Search among 13 films that contain oxygen for an ionisation energy of 7.525 eV, within 0.100 eV. Each candidate is calculated separately with r2SCAN, using the unnamed plane-wave code. The geometries come from an earlier relaxation with PBEsol.

The table gives the band gap of the candidates, taken from earlier calculations.

\begin{tabular}{lrrr}
\hline
candidate & crystal structure & film & band gap (eV) \\
\hline
Sc2Si2O7(110) & C2/m & 15.2 Å & 4.67 \\
WTeO6(10-10) & R-3 & 5.9 Å & 2.38 \\
In4Te3O3(010) & Cm & 6.3 Å & 0.97 \\
CdSnO3(11-20) & R-3 & 5.5 Å & 1.84 \\
TiNiO3(0001) & R-3 & 4.5 Å & 0.41 \\
NiWO4(001) & P2/c & 9.8 Å & 1.60 \\
MgZn3O4(010) & Cm & 4.9 Å & 2.33 \\
HfTiO4(010) & Pc & 9.9 Å & 3.48 \\
Zn2CuPbO4(110) & – & 8 Å, Pb at the surface & 0.37 \\
LaLuY2O6(11-20) & P3m1 & 3.7 Å & 3.28 \\
Cu2O(111) & Pn-3m & 7.3 Å & 0.81 \\
Ba2LaTaO6(010) & C2/m & 12.1 Å & 2.97 \\
In2Ag3BiO6(010) & C2/m & 5.1 Å & 1.40 \\
\hline
\end{tabular}

In earlier results for films that contain oxygen, the band gap and the ionisation energy mostly rise together: a larger band gap, a higher ionisation energy. This trend guides the search among the candidates.

First candidate: Zn2CuPbO4(110), with 4.786 eV. The last result is too low, so the next candidate has a larger band gap: MgZn3O4(010), with 2.33 eV. It gives 5.960 eV. The value is below the target. The next candidate, HfTiO4(010), has a larger band gap of 3.48 eV and yields 7.609 eV. This is the crystal that was looked for. The search took three runs.